## Screening crystals of space group C2/m for a target minimum direct gap

This search aimed to find, among 13 crystals of space group C2/m, one whose minimum direct gap came within 0.100 eV of 2.276 eV. Each candidate was calculated in turn with PBEsol using FLEUR. The crystal structures had been relaxed with r2SCAN before these calculations were made. Each candidate's mean atomic mass was available in advance and is shown in the table below.

| candidate | mean atomic mass (u) |
|---|---|
| NaAuO2 | 63 |
| TiPt2SnS8 | 68 |
| MgZnO2 | 30 |
| ZnPb2O3 | 88 |
| ZnSn2O3 | 58 |
| YSc2InN4 | 44 |
| ZnGe2O3 | 43 |
| Mg5ZnS6 | 32 |
| HfPtSn2Se8 | 104 |
| Li2ScAsS4 | 33 |
| Mg5Zn2O7 | 26 |
| Si3CO8 | 19 |
| Ga2O3 | 37 |

For crystals of space group C2/m, a higher mean atomic mass had mostly coincided with a smaller minimum direct gap in earlier results, so candidates were selected with this in mind. For the first candidate, Si3CO8, the calculation gave a minimum direct gap of 3.239 eV. Since the result was too high, the next candidate was chosen with a higher mean atomic mass. This was ZnGe2O3 (43 u), which gave 2.142 eV. A linear estimate from the last two results put the target near a mean atomic mass of 40 u. The closest remaining candidate was Ga2O3 (37 u), which gave 2.304 eV. This was the crystal that had been sought, and the search ended there.